# Finding the biaxial strain in the (0001) plane at which HfS2 (CdI2 type) reaches a wanted density

This search targets a density of 6.543 g/cm³ (within 0.008 g/cm³) for HfS2 (CdI2 type), varying the biaxial strain in the (0001) plane. All runs use LDA in GPAW. Runs can be performed at -1.5, -1, -0.5 and 0 %, but not at any intermediate setting.

We start at 0 %, which gives 6.489 g/cm³. Given that stretching a crystal usually lowers its density, we step from a result that is too low to -1 %. There we find 6.599 g/cm³.

By a linear estimate the target lies near -0.49 %. The nearest setting we can use is -0.5 %, which gives 6.544 g/cm³. This matches the target of 6.543 g/cm³ within the tolerance, so the search ends.